## Dependence of the mean nearest-neighbour distance of CsF (rock salt) on share of Cs replaced by Na

At what share of Cs replaced by Na does the mean nearest-neighbour distance of CsF (rock salt) equal 2.8250 Å to within 0.0300 Å? This is determined by PBEsol calculations in VASP 6.6.1. Calculations are available only at the following settings: 0, 25, 50, 75 and 100 %.

Starting at 25 %, the result is 2.8962 Å.

Result above target, direction unknown. Second run at 75 %: 2.6243 Å.

The target lies between the results at 25 % and 75 %, so the next run is at 50 %, between the two. It gives 2.7695 Å.

The target 2.8250 Å is bracketed by the results for the adjacent settings 25 % and 50 %, and neither result is within the tolerance. Of the two, 50 % comes closer, at 2.7695 Å. Interpolating linearly, the target would be reached near 39 %.